# Setting the lattice parameter b of ZrSiO4 (Cmmm) by pressure

This search finds the pressure that gives ZrSiO4 (Cmmm) a lattice parameter b of 6.439 Å, within 0.006 Å. Each run is a PBEsol calculation in GPAW. Calculations are available only at 0, 3, 6 and 12 GPa.

At 0 GPa, the first run yields 6.551 Å. So far the result is too high. Because pressure usually shortens the lattice parameters, the search moves to 6 GPa. The result there is 6.490 Å.

A straight line through the two latest results meets the target near 11.0 GPa, so the next run uses 12 GPa and gives 6.436 Å. The result lies close enough to 6.439 Å, within the tolerance, and the search is complete.